Among 9 crystals of two elements, we seek one with an orbital moment of the most magnetic element of 0.023 μB to within 0.003 μB, calculating the orbital moment of the most magnetic element with PBEsol in the unnamed code for one candidate at a time. Earlier calculations provide the maximum atomic spin moment for every candidate, as summarised in the following table.

```json
[
  {"candidate": "FeCo", "structure": "CsCl type", "max. spin moment of an atom (μB)": 2.74},
  {"candidate": "CoAg", "structure": "R-3m", "max. spin moment of an atom (μB)": 1.80},
  {"candidate": "Mn3Ga", "structure": "P6_3/mmc", "max. spin moment of an atom (μB)": 1.01},
  {"candidate": "FePd3", "structure": "P4/mmm", "max. spin moment of an atom (μB)": 3.31},
  {"candidate": "Mn3Al", "structure": "P6_3/mmc", "max. spin moment of an atom (μB)": 1.00},
  {"candidate": "FePt3", "structure": "P4/mmm", "max. spin moment of an atom (μB)": 3.27},
  {"candidate": "Mn3Sn", "structure": "P6_3/mmc", "max. spin moment of an atom (μB)": 1.62},
  {"candidate": "FeNi3", "structure": "Cu3Au type", "max. spin moment of an atom (μB)": 2.83},
  {"candidate": "MnGa4", "structure": "Im-3m", "max. spin moment of an atom (μB)": 0.56}
]
```

In the case of crystals of two elements, earlier work shows that a larger maximum atomic spin moment is largely associated with a higher orbital moment of the most magnetic element, and the search is steered accordingly.

Mn3Ga is calculated first and gives 0.002 μB.

Since the result lies below the target, the next candidate should have a larger maximum atomic spin moment. The choice is Mn3Sn (1.62 μB), giving 0.022 μB.

The result agrees with 0.023 μB within the tolerance, so this crystal is the one sought.